Calculations with PET-OMAD-S in UPET, done one candidate at a time, were used to find which of 13 crystals that contain nickel has a density of 7.8 g/cm³, within 0.1 g/cm³.

For guidance, the known mean atomic mass of every candidate is listed below.

<table>
<tr><th>candidate</th><th>structure</th><th>mean atomic mass (u)</th></tr>
<tr><td>Ni3PdSi3Ge</td><td>Pm</td><td>54.92</td></tr>
<tr><td>ZrGaNi2</td><td>Heusler</td><td>69.58</td></tr>
<tr><td>Ni3Pb2Se2</td><td>R-3m</td><td>106.92</td></tr>
<tr><td>NiPtSi2</td><td>Pmn2_1</td><td>77.49</td></tr>
<tr><td>Ni3PtSi4</td><td>R3</td><td>60.44</td></tr>
<tr><td>NiPdSi2</td><td>P2_1</td><td>55.32</td></tr>
<tr><td>Ni6SbTe2</td><td>I4mm</td><td>81.01</td></tr>
<tr><td>Al4Ni3</td><td>C2/m</td><td>40.57</td></tr>
<tr><td>Al4Ni3Pt</td><td>R3</td><td>59.89</td></tr>
<tr><td>Sc3NiPt2</td><td>P-3m1</td><td>97.29</td></tr>
<tr><td>Ga3NiRu2</td><td>P-3m1</td><td>78.33</td></tr>
<tr><td>TiNiSb</td><td>half-Heusler</td><td>76.11</td></tr>
<tr><td>NiPtSi4</td><td>P4/mmm</td><td>61.02</td></tr>
</table>

In crystals that contain nickel, the mean atomic mass and density have mostly moved together in earlier results: a higher mean atomic mass, a higher density. That is used to pick the next candidate.

The first run, for Ni6SbTe2, gives 9.0 g/cm³.

Above target, so the next candidate has a lower mean atomic mass: ZrGaNi2 at 69.58 u. It gives 8.4 g/cm³.

Fitting a line through the last two results gives a mean atomic mass of roughly 58.15 u. Of the remaining crystals, Al4Ni3Pt comes closest with 59.89 u, and gives 7.8 g/cm³.

That is close enough to 7.8 g/cm³ to be within the tolerance, so this crystal is the one sought.